For TaGa3 (I4/mmm), the question is what biaxial strain in the (001) plane gives a volume per atom of 15.810 Å³, within 0.030 Å³. Runs at different settings were calculated in GPAW with PBEsol. It should be kept in mind that runs are possible only at -1, 0, +1 and +2 %.

The first run, at 0 %, gives 15.561 Å³.

Because stretching a crystal usually gives it more volume, and the value at this point is too low, it makes sense to move to +1 %. This run gave 15.794 Å³. This is within the tolerance of the target, so the search ends here.